Finding the biaxial strain in the (010) plane that gives FeCo3 (Pmm2) a chosen density

The question is which biaxial strain in the (010) plane gives FeCo3 (Pmm2) a density of 8.941 g/cm³, with a tolerance of 0.020 g/cm³. Runs with PBE in Quantum ESPRESSO settle it. Our calculations admit no settings other than -3, -2, -1 and 0 %.

We start the search at 0 %, which gives 8.684 g/cm³.

So far the value is too low. Given that stretching a crystal usually lowers its density, the search turns to -1 %, where the calculation yields 8.804 g/cm³.

A straight line through the two latest runs meets the target near -2.1 %. The closest setting on offer is -2 %. It returns 8.931 g/cm³.

This meets the target 8.941 g/cm³ within the tolerance and ends the search after three runs.

The table that follows records each of these runs, arranged in the order in which they took place.

| strain (%) | density (g/cm³) |
|---|---|
| 0 | 8.684 |
| -1 | 8.804 |
| -2 | 8.931 |